PBEsol calculations in VASP 6.6.1 are used to find the pressure at which WMoN2 (P3m1) has a volume per atom of 9.878 Å³, to within 0.007 Å³. Only the settings 0, 2, 4 and 6 GPa are open for runs.

First run at 0 GPa: 9.930 Å³.

So far the result is too high. Because pressure lowers the volume per atom, the search moves to 2 GPa. The result there is 9.880 Å³.

That is near enough to 9.878 Å³, so the search ends after two runs.